Out of 11 crystals that contain gallium, I want one whose minimum direct gap comes to 1.36 eV within 0.09 eV. The calculations use revTPSS in VASP, and I do them for one candidate at a time. All structures used here had already been relaxed with PBEsol. For each candidate I already have the mean atomic mass:

```
candidate   structure  mean atomic mass (u)
Al2GaInSe6         R3                 71.23
Ga3AlN4          R-3m                 36.52
Al2GaAs3         P3m1                 58.08
GaIn2As2P          Cm                 80.03
Ga2SiGeO7          Cm                 32.01
AlGa4As2P3         Cm                 54.86
Sc2Al3GaN6         Cm                 27.05
Ga2InN3        Cmc2_1                 49.38
GaAlP2            R3m                 39.66
Al3GaO6            R3                 24.67
Ga3InN4          Amm2                 47.50
```

Earlier results for crystals that contain gallium show that those with a higher mean atomic mass mostly have a smaller minimum direct gap. This relation guides the choice among the candidates. The first calculation, for AlGa4As2P3, gives a minimum direct gap of 1.67 eV. That is too high, so the next candidate should have a higher mean atomic mass. I chose Al2GaAs3, whose mean atomic mass is 58.08 u. It gives 1.30 eV. This is the crystal I was looking for, so the search ends here.